### Adjusting biaxial strain in the (0001) plane to reach a target density in NbWTeSe3 (P3m1)

At which biaxial strain in the (0001) plane does the density of NbWTeSe3 (P3m1) reach 8.119 g/cm³, within 0.020 g/cm³? We answer this with calculations using rev-vdW-DF2 in VASP 6.6.1. Only the following settings can be used in a run: -2, -1, 0, +1 and +2 %.

Starting at 0 %, the calculation gives 7.947 g/cm³.

The next run uses −2 % and gives 8.195 g/cm³. This choice follows from two facts: the value so far is too low, and stretching a crystal usually lowers its density.

A linear estimate from the last two runs puts the target near −1.4 %. We use the closest available setting, −1 %. It gives 8.074 g/cm³.

No available setting meets the tolerance. The settings −2 % and −1 % are neighbours, and the target of 8.119 g/cm³ falls between their results. Of these, −1 % comes closest, with 8.074 g/cm³. Linear interpolation between them places the target at about −1.4 %.